To find the share of Te replaced by Se at which SnTe (rock salt) has a mean nearest-neighbour distance of 3.1067 Å (within 0.0090 Å), I ran PBE calculations in CP2K. Calculations can only be done at 0, 25, 50, 75 and 100 %.

I started at 25 %, which gives 3.1796 Å. The value is above the target. With a single point the direction is unknown, so I tried 50 % next, which gives 3.1337 Å.

A straight line through the last two runs reaches the target at about 65 %. The nearest available setting is 75 %, which gives 3.0883 Å. There is no setting between 50 % and 75 %, and the target of 3.1067 Å sits between their results without either being within the tolerance. The closest is 75 %, giving 3.0883 Å. A linear estimate for the target is about 65 %.

The runs from the description above, listed in the order they were done:

| share replaced (%) | mean nearest-neighbour distance (Å) |
|---|---|
| 25 | 3.1796 |
| 50 | 3.1337 |
| 75 | 3.0883 |